Among 11 crystals with the wurtzite structure, we search for one with a band gap of 4.894 eV within 0.100 eV, calculating each candidate separately with HSE03 in VASP. These values were computed on structures relaxed beforehand with PBEsol.

The table gives the known mean atomic mass of the candidates.

| candidate | mean atomic mass (u) |
|---|---|
| ZnTe | 96.5 |
| InAs | 94.9 |
| HgSe | 139.8 |
| InP | 72.9 |
| CdO | 64.2 |
| MgSe | 51.6 |
| InN | 64.4 |
| ZnSe | 72.2 |
| InSb | 118.3 |
| MgO | 20.2 |
| ZnS | 48.7 |

Earlier results for crystals with the wurtzite structure show that those with a higher mean atomic mass mostly have a smaller band gap. This guides the choice of the next candidate. For ZnSe, the first candidate, the result is 2.359 eV. To bring the value up, the next candidate has a lower mean atomic mass: MgO (20.2 u). It returns 4.825 eV. Here we have found the crystal in question, and no further run is needed.